## Picking a crystal by its minimum optical phonon frequency from crystals of space group P-3m1

Among 12 crystals of space group P-3m1, which reaches a minimum optical phonon frequency of 96.34 cm⁻¹ to within 3.00 cm⁻¹? UPET 0.3.1 calculations with PET-OMat-S, one candidate at a time, will tell. Table: bulk modulus of each candidate, from earlier calculations.

```
candidate   bulk modulus (GPa)
LiAg2                     56.6
Lu2O3                    157.7
TiAl2Ni3                 159.1
Ni5Te8                    60.1
CoPdSn2                  109.0
TaW3N4                   353.2
MgCd2Se2S                 65.9
TiWSe2                   145.2
MnCo2CuGe2               148.2
Mg2CdBi2                  37.8
MnCo2RuPb2               127.9
HfPdTe4                   23.3
```

In earlier results for crystals of space group P-3m1, bulk moduli and minimum optical phonon frequencies mostly rise together: a higher bulk modulus, a higher minimum optical phonon frequency. The selection follows this trend.

We start with LiAg2 and obtain 52.58 cm⁻¹. Too low, so next comes a crystal with a higher bulk modulus: TiAl2Ni3, at 159.1 GPa. It gives 97.20 cm⁻¹. That is the crystal sought. Search complete after two runs.